Searching crystals of three elements for a target mean nearest-neighbour distance

Calculations with PET-OMAD-S in UPET are run on one candidate at a time to find which of 13 crystals of three elements has a mean nearest-neighbour distance of 3.09 Å, within 0.04 Å. Before any calculation of the target property, the mean atomic mass of every candidate was already available, as listed below.

```
candidate         structure  mean atomic mass (u)
W2MoSi6                C222                 70.24
Zr2CuOs              P4/mmm                109.06
Al2AsP                 R-3m                 39.96
Mg4Se3S               Pm-3m                 45.77
MgCu2Te3               P3m1                 89.03
KWO3       cubic perovskite                 54.19
CaAuAs         half-Heusler                103.99
Si5SnC6                P3m1                 27.60
NiIrRu2               P-6m2                113.26
CaZrO3     cubic perovskite                 35.86
La3GaBr3              Pm-3m                103.74
ZrHfS4               I4_1/a                 66.33
TlBiI4                 Cmmm                153.49
```

Among crystals of three elements, earlier results indicate that a higher mean atomic mass mostly goes with a larger mean nearest-neighbour distance, so the search was steered by the mean atomic mass of each candidate. The first candidate is Al2AsP, which gives 2.54 Å. Being below the target, this calls for a higher mean atomic mass. The next candidate is therefore La3GaBr3, whose mean atomic mass of 103.74 u leads to 3.03 Å. According to a linear estimate based on the last two results, a mean atomic mass of about 111.55 u should meet the target. Of the remaining candidates, NiIrRu2 lies closest at 113.26 u, and the calculation returns 2.57 Å. Contrary to the rule of thumb, NiIrRu2 took the value further from the target. The mean atomic mass evidently does not decide the outcome by itself, and the search goes on. Since the value lies below the target, the search moves to a higher mean atomic mass and takes TlBiI4 (153.49 u), which yields 3.11 Å. With this the search ended, since this crystal meets the target of 3.09 Å, after four runs in total.